The biaxial strain in its plane that brings ZrHfS4 (single layer) to a chosen mean nearest-neighbour distance

Which biaxial strain in its plane puts the mean nearest-neighbour distance of ZrHfS4 (single layer) at 2.579 Å, allowing 0.002 Å either way? Runs with PBE in CP2K provide the answer. Runs were possible at a fixed set of values, namely 0, +1.5, +3 and +6 %.

At 0 %, the first calculation yields 2.555 Å. The value stands too low at this point. Because stretching a crystal usually moves its atoms apart, the right move is clear. The search goes to +1.5 %. There it finds 2.567 Å. By a linear estimate, the target lies near +3.0 %. The next run uses the closest setting, +3 %. It returns 2.579 Å. That counts as a match for 2.579 Å. The search stops after three runs.